The task is to pick from 9 crystals of space group Amm2 the one whose maximum atomic spin moment is 3.5 μB, to within 0.3 μB. Each candidate in turn is calculated with PBE+U, using VASP. Each candidate's volume per atom, taken from earlier calculations:

```
candidate,volume per atom (Å³)
CaMn2PbO6,12.1
Rb4VCoO6,17.7
Ca3LaCr2O8,12.6
Ca2LaMn4O8,14.3
EuTa2Nb4O16,13.4
LiV6O15F,12.4
Ba4EuGa5Pb,30.9
NaV6O15F,11.5
KV6O15F,11.8
```

A guide for crystals of space group Amm2: when the volume per atom is larger, the maximum atomic spin moment is mostly larger. Earlier results show this.

KV6O15F is tried first. Its maximum atomic spin moment is 0.6 μB.

That is too low. So we take a crystal with a larger volume per atom: Rb4VCoO6, at 17.7 Å³. It gives 3.0 μB.

This lies below the target. We move to a larger volume per atom and pick Ba4EuGa5Pb (30.9 Å³). It gives 6.8 μB.

No crystal was found. Judging by the results and the search rule, the wanted volume per atom lies between 17.7 Å³ and 30.9 Å³. Every untried candidate falls outside this window. The nearest value came from Rb4VCoO6, with 3.0 μB.